**Search over biaxial strain in the (0001) plane for a chosen density in Ba2LaSbO6 (R-3)**

The density of Ba2LaSbO6 (R-3) is to be brought to 6.597 g/cm³ (tolerance 0.010 g/cm³) by varying the biaxial strain in the (0001) plane. Each run uses r2SCAN in the unnamed plane-wave code. Only the following settings are open for runs: -2, -1, 0, +1 and +2 %.

First run at 0 %: 6.486 g/cm³. With the value too low, −1 % is taken next, since stretching a crystal usually lowers its density. Obtained: 6.545 g/cm³.

From a linear estimate through the last two points, the target lies at about −1.9 %. The nearest setting available is −2 %, which gives 6.594 g/cm³. The target was 6.597 g/cm³, and this result is within tolerance. Done.